## The mean nearest-neighbour distance of Ta2AlGa (Pmmm) as a function of biaxial strain in the (001) plane

For Ta2AlGa (Pmmm), the biaxial strain in the (001) plane is sought at which the mean nearest-neighbour distance equals 2.7624 Å within a tolerance of 0.0030 Å. The mean nearest-neighbour distance is calculated with PBEsol using VASP. Calculations are available only at -2.25, -1.5, -0.75 and 0 %.

Initially, a run is made at 0 %. It returns 2.7932 Å.

Because stretching a crystal usually moves its atoms apart, a value that is too high points to −1.5 % as the next setting. This run gives 2.7625 Å.

This lies within the tolerance, and no further runs are required.